### Locating a required transverse speed of sound among crystals that contain lead

Problem: 10 crystals that contain lead are candidates for a transverse speed of sound of 4.74 km/s, within 0.10 km/s. We calculate them one by one with GFN1-xTB in tblite.

The mean atomic mass of each candidate is already known:

| candidate | structure | mean atomic mass (u) |
|---|---|---|
| Si9Ge2PbC12 | P3m1 | 31.2 |
| Si2PbN4 | P2_1/m | 45.6 |
| Si2Ge4SnPb | Cm | 84.1 |
| Si2PbN4 | Imma | 45.6 |
| Ge5Sn4Pb | R3m | 104.5 |
| SiGe6Pb | Amm2 | 83.9 |
| Si4GePbN8 | F-43m | 36.0 |
| Si5Ge5PbC | Cm | 60.2 |
| Ge5PbC6 | P3m1 | 53.5 |
| Si3Ge2PbC2 | Cmm2 | 57.6 |

Earlier results for crystals that contain lead show mean atomic mass and transverse speed of sound mostly moving in opposite directions: a higher mean atomic mass, a lower transverse speed of sound. The next candidate is chosen accordingly.

First, Si3Ge2PbC2. Its transverse speed of sound comes out as 2.93 km/s.

This is too low, so a crystal with a lower mean atomic mass comes next: Si9Ge2PbC12, with a mean atomic mass of 31.2 u. It gives 5.30 km/s.

A straight line through the last two results puts the target at a mean atomic mass of about 37.4 u. Of the crystals left, Si4GePbN8 comes nearest (36.0 u), and it gives 4.76 km/s.

Its value matches 4.74 km/s within the tolerance, so this is the crystal looked for.